Search over pressure for a target lattice parameter c in BiO2 (P4_2/mnm)

The pressure is sought at which BiO2 (P4_2/mnm) has a lattice parameter c of 3.5023 Å (tolerance 0.0010 Å). Runs are done with r2SCAN in GPAW 26.7.0. Only 0, 2, 4 and 8 GPa are available as settings for the runs.

A first run at 0 GPa gives a value of 3.5301 Å. The result so far is too high, and pressure usually shortens the lattice parameters. On that basis the search continues with 4 GPa, which returns 3.5150 Å.

A straight line through the last two runs reaches the target at about 7.4 GPa. The nearest available setting, 8 GPa, gives 3.5029 Å. This is within tolerance of the target, and the search ends.